Using LDA (VWN) in FLEUR, candidates from 10 crystals of three elements are calculated one after the other until one has an effective hole mass within 0.040 mₑ of 0.737 mₑ. Before these calculations, all crystal structures had been relaxed with r2SCAN. Previous calculations give these band gaps for the candidates.

```
candidate                   band gap (eV)
NaAgBr2 (P3m1)                       1.45
GaBP2 (P3m1)                         0.32
CsSnBr3 (cubic perovskite)           0.44
CsPbBr3 (cubic perovskite)           1.53
ZrPtGe (half-Heusler)                1.22
CsGeBr3 (cubic perovskite)           0.58
NbFeSb (half-Heusler)                0.51
LuSbO3 (R-3)                         2.94
ZrSiC2 (P3m1)                        0.83
BeCd2Se3 (P3m1)                      0.67
```

Previous data on crystals of three elements link a larger band gap to a larger effective hole mass in most cases, and that steers which candidate comes next.

A first calculation on CsSnBr3 returns 0.047 mₑ.

The result lies below the target, so the search moves to a larger band gap. ZrSiC2, at 0.83 eV, gives 0.357 mₑ.

The two most recent results, joined by a straight line, point to a band gap of roughly 1.31 eV. ZrPtGe, with 1.22 eV, is the nearest remaining candidate, and its calculation gave 0.374 mₑ.

Below target, so the next pick is NaAgBr2, whose band gap, 1.45 eV, is larger. Result: 1.019 mₑ.

Search closed without a result. The target was 0.737 mₑ, and from the completed runs and the search rule the band gap needed falls between 1.22 eV and 1.45 eV. For the candidates still untried, every band gap lies outside that range. NaAgBr2's result of 1.019 mₑ came closest.